Runs with PBE in CP2K 2026.2 are used to find the biaxial strain in the (111) plane at which BaTaO3 (cubic perovskite) reaches a density of 8.9 g/cm³. A deviation of up to 0.1 g/cm³ is accepted. Calculations are available only at -1.5, 0, +1.5 and +3 %.

The starting point is 0 %. There the value is 8.7 g/cm³.

A result that is too low calls for a change of setting. The change is chosen because stretching a crystal usually lowers its density. -1.5 % is taken next. It yields 8.9 g/cm³.

The target of 8.9 g/cm³ is reached within the tolerance. The search ends after two runs.